The task is to find the thickness of a film with (010) faces at which Cd3TeSeS (Imm2) has an electron affinity of 3.8 eV, to within 0.1 eV. Calculations with PW91, performed in PySCF 2.15.1, provide the answer. The calculations use structures that had previously been relaxed with PBE. Each run must use one of the following settings: 4.4, 6.6, 8.9 and 11.1 Å.

Starting at 8.9 Å, the value comes out as 4.3 eV. This is too high. Since a single run does not show in which direction to proceed, a second run is made at 6.6 Å. It gives 4.2 eV. The value moved toward the target without reaching it. Continuing in the same direction, 4.4 Å gives 3.8 eV. Since this is within the tolerance, the search is complete.